Which of 12 crystals of three elements has a Debye temperature of 128 K, within 20 K? We calculate the Debye temperature one candidate at a time with PET-OMAD-S in UPET 0.3.1.

For each candidate, the volume per atom from earlier calculations is as follows.

| candidate | volume per atom (Å³) |
|---|---|
| NaSrAs (half-Heusler) | 30.42 |
| Ti2VC3 (I4/mmm) | 9.49 |
| Y4Se3S (Pm-3m) | 22.29 |
| Rb6TeSe2 (Immm) | 44.46 |
| ScSbS2 (C2/c) | 22.94 |
| CdHgS2 (R3m) | 25.02 |
| Y3AgIr2 (P-3m1) | 20.30 |
| Li2MgSb (P4/mmm) | 19.28 |
| GeSnSe4 (I-4) | 28.09 |
| MgSnAs2 (P3m1) | 27.62 |
| Mo2Si3Ge (Aem2) | 13.65 |
| Al3InN4 (Pm) | 11.62 |

Earlier results for crystals of three elements show that those with a larger volume per atom mostly have a lower Debye temperature. This guides the choice of candidates.

1. For CdHgS2, the first candidate, the result is 182 K.
2. The value lies above the target. Next is MgSnAs2, whose volume per atom of 27.62 Å³ is larger, and it gives 214 K.
3. This run on MgSnAs2 went the wrong way, showing that volume per atom is not the only factor. We continue the search. With the result too high, we turn to NaSrAs, which has a larger volume per atom (30.42 Å³). Result: 232 K.
4. The rule of thumb fails for NaSrAs, whose result moved away from the target. Volume per atom is not everything, so we keep going. With the result too high, we turn to Rb6TeSe2, which has a larger volume per atom (44.46 Å³). Result: 127 K.

The search is therefore over: this crystal meets 128 K.